**Searching crystals of space group P-62m for a target density of states near the Fermi level**

Using rSCAN in VASP 6.6.1, we calculate the density of states near the Fermi level of 12 crystals of space group P-62m one by one until one reaches 1.071 states/eV per atom, within 0.030 states/eV per atom. All structures were first relaxed with r2SCAN. Only then were the listed properties calculated, with a different method. Before the search begins, the mean atomic mass is already available for every candidate, as shown below.

| candidate | mean atomic mass (u) |
|---|---|
| Ta2NbC3 | 81.8 |
| Ta2NbN3 | 82.8 |
| LiHf5 | 149.9 |
| Hf5Cd | 167.5 |
| ScHf5 | 156.2 |
| ZrRuP | 74.4 |
| Hf5Ta | 178.9 |
| ZrRuAs | 89.1 |
| ScAgSn | 90.5 |
| TiCrP | 43.6 |
| Ta2NbP3 | 91.3 |
| HfAgSn | 135.0 |

To choose among the candidates, we use what earlier results for crystals of space group P-62m show: a higher mean atomic mass mostly comes with a higher density of states near the Fermi level.

The first candidate is Ta2NbC3, with a density of states near the Fermi level of 0.562 states/eV per atom.

Because this is too low, we try LiHf5, which has a higher mean atomic mass (149.9 u), and obtain 1.070 states/eV per atom.

That is within the tolerance of the target, and this crystal is the one we wanted.